The search covers 12 films with (100) faces. Sought: an ionisation energy of 4.9 eV within 0.2 eV, calculated with WC in Quantum ESPRESSO, one candidate per run. All structures had been relaxed with PBEsol prior to the calculations.

Band gap of each candidate, from earlier calculations:

| candidate | crystal structure | film | band gap (eV) |
|---|---|---|---|
| La2Zn2BiSbO2(100) | – | 8 Å, Bi at the surface | 0.24 |
| TiO2(100) | Pbcn | 11.3 Å | 2.50 |
| KIO3(100) | P2_1/m | 8.3 Å | 3.53 |
| La2Zn2SbPO2(100) | – | 8 Å, P at the surface | 0.60 |
| LaZnSbO(100) | – | 8 Å, Sb at the surface | 0.51 |
| ZrTiO4(100) | C2/m | 12.1 Å | 3.09 |
| YPO4(100) | – | 10 Å, O at the surface | 5.02 |
| Y3P3Se2O10(100) | – | 10 Å, Se at the surface | 1.89 |
| La2Zn2SbAsO2(100) | – | 8 Å, As at the surface | 0.73 |
| SrHfO3(100) | I4/mcm | 11.4 Å | 3.97 |
| La2Si3N4O3(100) | P-42_1m | 11.7 Å | 1.90 |
| Si5Ge(100) | I-4m2 | 3.9 Å, H-capped | 2.02 |

The choice of candidate relies on earlier results for films with (100) faces, in which a larger band gap mostly came with a higher ionisation energy. First run on La2Zn2SbPO2(100): 2.8 eV. Since the value is below the target, Si5Ge(100) follows, with its larger band gap of 2.02 eV. It gives 5.0 eV. The target was 4.9 eV, and this crystal meets it. Search stopped after two runs.